The biaxial strain in the (001) plane at which Sn (diamond) reaches a desired mean nearest-neighbour distance

This search asks which biaxial strain in the (001) plane gives Sn (diamond) a mean nearest-neighbour distance of 2.8435 Å, to within 0.0030 Å. Each step is a PBEsol calculation in VASP 6.6.1. Each candidate setting must come from this list: -3, -1.5, 0, +1.5 and +3 %.

Starting at 0 %, we get 2.8317 Å. So far the result is too low, and physics points the way: stretching a crystal usually moves its atoms apart. The search therefore tries +1.5 % and obtains 2.8456 Å. This result lies close enough to the target of 2.8435 Å, and the search ends after two runs.